# Finding the share of O replaced by S that gives Li3AlGa2O6 (C2/m) a wanted lattice parameter b

We want to find the share of O replaced by S at which the lattice parameter b of Li3AlGa2O6 (C2/m) reaches 8.68 Å, within 0.10 Å. To answer this, we run calculations with WC in SIESTA. The calculations are possible at 0, 16.7, 83.3 and 100 % and at no other setting.

At 83.3 %, our first run yields 10.37 Å. The value lies above the target. Since a single run does not tell us the direction, we try 100 % next and obtain 10.59 Å. We are moving away from the target, so the next run uses 16.7 %, on the other side, and gives 9.14 Å. Since the last step brings us closer without reaching the target, we go on to 0 %, which gives 8.68 Å. This meets the target of 8.68 Å within the tolerance, and the search finishes after four runs.